At which strain along [110] under uniaxial stress does the uniaxial stress of NiCu2Ag (I-4m2) come to -0.958 GPa, within 0.200 GPa? This question is answered here with EAM calculations in LAMMPS. Only the settings -2.4, -1.2, +1.2 and +2.4 % were available for the runs.

Starting at -2.4 %, the calculation returns -2.168 GPa. It is known that more stretching needs more tensile stress. As the current value was too low, this pointed towards -1.2 %, and that run returned -0.887 GPa. This value is sufficiently close to the target, and so no further runs were needed.